Problem: which of 14 crystals that contain niobium has a density of states near the Fermi level of 0.576 states/eV per atom, within 0.030 states/eV per atom? We calculate the density of states near the Fermi level one candidate at a time, with PBEsol in FLEUR MaX-R8.1. Before these calculations, all structures had been relaxed with r2SCAN. The following table lists the mean atomic mass of each candidate, which is known beforehand.

```
candidate	structure	mean atomic mass (u)
Ta2Nb3N5	R-3m	71.1
NbCo2Ru	P4/mmm	78.0
Nb2CN	Pmmn	53.0
NbSi2	I4/mmm	49.7
TaNbN	P4/nmm	96.0
NbPt6Mo	P-6m2	169.9
Nb5C2N3	P-6m2	53.1
NbMo3N4	P2/m	54.6
NbCo	WC type	75.9
Nb2W3	Fmmm	147.5
NbN	WC type	53.5
Nb8In	I4/mmm	95.3
Sr2NbWO6	P4/m	54.8
NbGe	P2_13	82.8
```

Earlier results for crystals that contain niobium show a trend. Those with a higher mean atomic mass mostly have a higher density of states near the Fermi level. We use this to guide the choice. First we take NbN. Its density of states near the Fermi level is 0.117 states/eV per atom. The result falls short of the target. The next candidate should have a higher mean atomic mass. We take TaNbN, whose mean atomic mass is 96.0 u, and obtain 0.581 states/eV per atom. The tolerance is met. We have found the crystal after two runs.